Crystals that contain titanium: selection by volume per atom

Target: a volume per atom of 26.055 Å³, within 0.700 Å³, among 13 crystals that contain titanium. Each candidate is calculated separately with LDA in VASP 6.6.1. Each candidate is listed with its mean atomic mass, which is already known.

| candidate | structure | mean atomic mass (u) |
|---|---|---|
| TiZnN2 | I-42d | 35 |
| ZrTiTe4 | P-3m1 | 108 |
| SrTiAl2O6 | R32 | 29 |
| Sr2TiPbO6 | P4/mmm | 53 |
| MgTiN2 | P3m1 | 25 |
| TiMnO4 | Cmmm | 28 |
| ZrTiSi | R3m | 56 |
| SrSc2TiO6 | R3 | 32 |
| CsTiSeS | Pmm2 | 73 |
| Ba4TiSnO8 | C2/m | 60 |
| Zr3TiSe8 | Pmm2 | 79 |
| TiC | P6_3mc | 30 |
| Zr2Hf2TiN5 | I4mm | 66 |

Earlier results for crystals that contain titanium show that those with a higher mean atomic mass mostly have a larger volume per atom. This guides the choice of candidates.

The search begins with Zr2Hf2TiN5, for which the calculated volume per atom is 10.998 Å³. Since the result falls short of the target, the search turns to ZrTiTe4, whose mean atomic mass is higher, at 108 u. Its result is 26.097 Å³. This meets the target within the tolerance, and the search among the crystals ends here.